Target: a maximum zone-centre phonon frequency without LO shift of 701 cm⁻¹ for ScAl2InN4 (I-4), within 1 cm⁻¹. The biaxial strain in the (001) plane is varied. Runs use PBEsol in Quantum ESPRESSO 7.5. Runs are available only at -3, -2, -1 and 0 %.

Starting at -1 % gives 683 cm⁻¹.

The result is too low. One point does not give a direction. So the next run is at 0 %, giving 675 cm⁻¹.

By a straight line through the last two results, the target lies near -3.2 %. So the next run is at -3 %. It gives 701 cm⁻¹.

This meets the target of 701 cm⁻¹. No further runs.